At what pressure does the mean nearest-neighbour distance of ZrHf (Cmmm) reach 3.091 Å, within 0.002 Å? Calculations with RPBE in VASP 6.6.1 are used to answer this. The available settings are limited to 0, 1.5, 3 and 4.5 GPa.

We start at 0 GPa, which gives 3.126 Å.

It is known that pressure usually brings the atoms closer together. With the value so far too high, the search moves to 3 GPa, which yields 3.092 Å. The result lies within the tolerance, so the search stops here.